Target mean nearest-neighbour distance for MoSiC2 (P3m1), varying the biaxial strain in the (0001) plane

For MoSiC2 (P3m1), the biaxial strain in the (0001) plane is varied until the mean nearest-neighbour distance is 1.941 Å within 0.001 Å. Each run is a PET-OMat-S calculation in UPET 0.3.1. Possible settings: -1.5, -0.75, 0, +0.75 and +1.5 % only.

At 0 % the result is 1.935 Å. Stretching a crystal usually moves its atoms apart. With the current value too low, that points to +0.75 %, which gives 1.941 Å. Close enough to 1.941 Å, and the search stops here.